# Choosing the biaxial strain in the (010) plane at which ZrTiO4 (P2/c) attains a required density

For ZrTiO4 (P2/c), which biaxial strain in the (010) plane gives a density of 4.31 g/cm³, within 0.01 g/cm³? We answer this with calculations in the unnamed code, using r2SCAN. Runs are possible at -1, 0, +1 and +2 % and at no other settings.

At -1 %, the starting point, the result is 4.41 g/cm³.

As things stand the result is too high. We know that stretching a crystal usually lowers its density, and this points towards 0 %. That setting gives 4.37 g/cm³.

We are closer but not yet there. A run further on, at +2 %, yields 4.30 g/cm³.

The result falls within the tolerance, so no further runs are needed. In all, three runs were made.

If we interpolate between the runs, the value of exactly 4.31 g/cm³ corresponds to about +1.71 %.